The task is to find the pressure at which Ga4Sb3As (Cm) has a band gap of 0.54 eV, within 0.01 eV. Each trial is an HSEsol calculation in VASP. The crystal structures had been relaxed beforehand with r2SCAN. It should be borne in mind that the computations are limited to 0, 0.5, 1, 1.5 and 2 GPa.

A first calculation at 0 GPa yields 0.38 eV. With the first run made at a limit of the range and its value too low, settings on only one side are left for consideration. 0.5 GPa is selected next. The result is 0.43 eV.

From a linear estimate, about 1.60 GPa should hit the target. The closest available setting is 1.5 GPa, and its result is 0.51 eV. A straight line through the last two runs reaches the target at about 1.88 GPa. The nearest available setting is 2 GPa, which gives 0.54 eV. We are within the tolerance, so the search is complete.